At which strain along [100] under uniaxial stress does Hf2SiGeO8 (I-4) have a transverse strain of -0.900 %? A deviation of up to 0.090 % is accepted. The search uses MACE-MPA-0 calculations run in MACE. Only the settings -3, -1.5, +1.5 and +3 % are available for runs.

The first run is made at -1.5 %. It gives 0.486 %. Status: the value is too high. Known relation: a crystal that is stretched in one direction usually shrinks across it. Next setting: +3 %. Result: -0.872 %. This lies within the tolerance. The search ends after two runs.